## Searching crystals that contain arsenic for a chosen volume per atom

Which of 11 crystals that contain arsenic has a volume per atom of 22.935 Å³, within 0.600 Å³? To answer this, we calculate the volume per atom with rVV10 in Quantum ESPRESSO, one candidate at a time. The mean atomic mass is already known for every candidate and is listed in the table below.

| candidate | structure | mean atomic mass (u) |
|---|---|---|
| AlB3As2N2 | Pmm2 | 29.66 |
| LaAs | rock salt | 106.92 |
| BAs | Fmm2 | 42.87 |
| Al2B2AsN3 | P-6m2 | 24.07 |
| B3As | Cm | 26.84 |
| In2AsP | P-4m2 | 83.88 |
| GaAsP2S6 | R3 | 39.90 |
| PbAs2Te2Se2 | R-3m | 110.03 |
| GaAsP2Se6 | R3 | 68.04 |
| AlBAs2 | P-6m2 | 46.91 |
| BAs | P6_3/mmc | 42.87 |

The choice is guided by earlier results for crystals that contain arsenic. In these, a higher mean atomic mass mostly comes with a larger volume per atom.

The search starts with LaAs, which gives 30.066 Å³.

Too high. GaAsP2Se6, with a lower mean atomic mass of 68.04 u, comes next. It yields 26.132 Å³.

A linear estimate from the two most recent results suggests a mean atomic mass of roughly 36.44 u. The closest candidate left is GaAsP2S6, at 39.90 u, which yields 23.209 Å³.

With this result the search ends: this crystal is the one that was looked for.